Biaxial strain in the (0001) plane needed for a chosen minimum direct gap in CdS (wurtzite)

I look for the biaxial strain in the (0001) plane that gives CdS (wurtzite) a minimum direct gap of 1.03 eV, within 0.01 eV. Method: PBEsol, run in VASP 6.6.1. The available settings are 0, +1.5, +3 and +4.5 %, and nothing in between.

I begin with 0 % and get 1.09 eV. I started at one end of the available settings and the value was too high. Every remaining setting lies on one side. With +1.5 % the value is 1.06 eV. A straight line through the last two runs reaches the target at about +3.0 %. The nearest setting available is +3 %, which gives 0.99 eV. The results for +1.5 % and +3 % lie on either side of 1.03 eV, and these two settings are neighbours. Both are outside the tolerance, so the search stops here. +1.5 % comes closest, with 1.06 eV. A linear estimate gives +2.1 % for the target.

All runs described above are listed below in the order I made them.

<table>
<tr><th>strain (%)</th><th>minimum direct gap (eV)</th></tr>
<tr><td>0</td><td>1.09</td></tr>
<tr><td>1.5</td><td>1.06</td></tr>
<tr><td>3</td><td>0.99</td></tr>
</table>